Finding the pressure that sets the mean nearest-neighbour distance of CaSnB2O6 (R-3)

This search looks for the pressure at which the mean nearest-neighbour distance of CaSnB2O6 (R-3) comes to 1.5573 Å, within 0.0010 Å. Each run uses optB88-vdW in CP2K. Only the values 0, 3, 6 and 12 GPa can be sampled in the calculations.

The search begins at 3 GPa, which gives 1.5503 Å. The value is too low at this point. We moved to 0 GPa, since pressure usually brings the atoms closer together. The new value is 1.5574 Å.

The result is within the tolerance, so the search stops. In total we made two runs. Interpolation between the runs gives about 0.04 GPa for a value of exactly 1.5573 Å.